**Setting the mean nearest-neighbour distance of LaIrGe (I4_1md) by adjustment of strain along [001] under uniaxial stress**

This memo describes a search for the strain along [001] under uniaxial stress at which LaIrGe (I4_1md) has a mean nearest-neighbour distance of 2.6608 Å, with a tolerance of 0.0020 Å. The calculations use r2SCAN in VASP 6.6.1. Calculations are available only at the following settings: -1.6, -0.8, 0, +0.8 and +1.6 %.

The search begins at 0 %, which gives 2.6680 Å.
The value so far is too high. Since stretching a crystal usually moves its atoms apart, the next run uses -0.8 %, which gives 2.6598 Å.
This meets the tolerance, and the search is complete after two runs.
For reference, interpolation between the runs gives about -0.702 % as the setting for exactly 2.6608 Å.